Target: an effective electron mass of 0.15 mₑ within 0.02 mₑ, among 14 crystals that contain germanium. Each candidate is calculated in turn with r2SCAN in VASP. Structures had been relaxed with PBEsol before these calculations.

The table lists the band gap of each candidate, as obtained in earlier calculations.

<table>
<tr><th>candidate</th><th>band gap (eV)</th></tr>
<tr><td>MgCdGeSnO6 (R3)</td><td>2.2</td></tr>
<tr><td>Si9Ge (Cm)</td><td>0.8</td></tr>
<tr><td>Zr2SiGeO8 (C2)</td><td>5.3</td></tr>
<tr><td>Hf4Si2GeSnO16 (P-4m2)</td><td>4.4</td></tr>
<tr><td>HfGe2SnO8 (I-4)</td><td>3.1</td></tr>
<tr><td>Li2WGeO6 (P4/m)</td><td>2.1</td></tr>
<tr><td>YNbGe2O8 (I-4)</td><td>3.3</td></tr>
<tr><td>CdGeH2O4 (Pm)</td><td>2.0</td></tr>
<tr><td>Ge3PbSe4 (Cm)</td><td>0.4</td></tr>
<tr><td>NbInGe2O6 (P4/mmm)</td><td>1.0</td></tr>
<tr><td>ZnGeBi2O6 (R3)</td><td>3.5</td></tr>
<tr><td>MgGeO3 (C2/c)</td><td>3.3</td></tr>
<tr><td>WGe3O8 (C2)</td><td>1.2</td></tr>
<tr><td>Si2GeSnO8 (C2)</td><td>4.1</td></tr>
</table>

For crystals that contain germanium, earlier results link a larger band gap mostly to a larger effective electron mass. The search uses this to choose candidates. For ZnGeBi2O6, the first candidate, the effective electron mass is 0.68 mₑ. This is too high, so a crystal with a smaller band gap comes next: CdGeH2O4, with 2.0 eV. It gives 0.27 mₑ. The last two results, joined by a straight line, reach the target at a band gap of about 1.6 eV. Of the remaining crystals, WGe3O8 with 1.2 eV is closest. It gives 0.72 mₑ. The result for WGe3O8 goes the wrong way, showing that band gap is not all that counts. The search continues. To bring the value down, Ge3PbSe4 with a smaller band gap (0.4 eV) is calculated next: 0.16 mₑ. The value falls inside the tolerance, so the search stops with this crystal.